### Finding the pressure that gives Si2SnC (Pmm2) a wanted mean nearest-neighbour distance

We want the mean nearest-neighbour distance of Si2SnC (Pmm2) to be 2.1736 Å, within 0.0010 Å, and vary the pressure to get there. The calculations use PBEsol in VASP. The calculations are limited to 0, 1.5, 3 and 4.5 GPa, and no other settings are possible.

The first run, at 0 GPa, gives 2.2018 Å. So far the result is too high. From physics we know that pressure usually brings the atoms closer together. Following that, the next run is at 1.5 GPa, which gives 2.1924 Å. A straight line through the last two runs reaches the target at about 4.5 GPa. The nearest available setting is 4.5 GPa, which gives 2.1739 Å. That is close enough to the target 2.1736 Å, and the search ends after three runs.